Data for crystals of four elements: locating a given maximum zone-centre phonon frequency without LO shift

Which of 12 crystals of four elements has a maximum zone-centre phonon frequency without LO shift of 182.21 cm⁻¹, within 40.00 cm⁻¹? To answer this, the maximum zone-centre phonon frequency without LO shift is calculated for one candidate at a time with PET-MAD-S 1.6+D3(BJ) in UPET. Earlier calculations provide the mean nearest-neighbour distance of every candidate, as listed in the following table.

```
candidate,structure,mean nearest-neighbour distance (Å)
AlGa3P2N2,Cm,2.04
Sn4Te3SeS4,P3m1,2.70
WMoSe2S2,P-6m2,2.46
In8Te2Se3S3,Pm,2.61
InB7P4N4,Pmm2,1.60
Mg2HgTe2Se,Imm2,2.70
GaBiTeSe2,R3m,2.79
LaBiS2O,P4/nmm,2.51
Sb6Te4Se4S,Cm,2.86
Ga2In4Se5S,Cm,2.51
Ca2ZrSnO6,Fm-3m,2.19
SiBPN4,R3,1.49
```

For crystals of four elements, previous results indicate that the mean nearest-neighbour distance and the maximum zone-centre phonon frequency without LO shift tend to move in opposite directions, a larger mean nearest-neighbour distance mostly accompanying a lower maximum zone-centre phonon frequency without LO shift. The next candidate is chosen with this in mind.

The search starts with InB7P4N4, which gives 1266.25 cm⁻¹. This is too high, so the next candidate has a larger mean nearest-neighbour distance: GaBiTeSe2, with 2.79 Å. It gives 189.33 cm⁻¹. Being within the tolerance, this crystal satisfies the search, and no further candidates are examined.